### Biaxial strain in the (001) plane needed for a chosen strain normal to the plane in K2TaNbO6 (Amm2)

Question: at which biaxial strain in the (001) plane does the strain normal to the plane of K2TaNbO6 (Amm2) reach 1.90 %, within 0.20 %? We answer this with PET-MAD-S 1.6 calculations in UPET. Runs are only possible at -1.5, -0.75, +0.75 and +1.5 %.

Starting point: −0.75 %. This gives 0.92 %. So far the result is too low. From physics, a crystal that is stretched in a plane usually gets thinner across it. The next setting is chosen on the side this points to. −1.5 % gives 2.00 %. That is close enough to 1.90 %. We stop after two runs.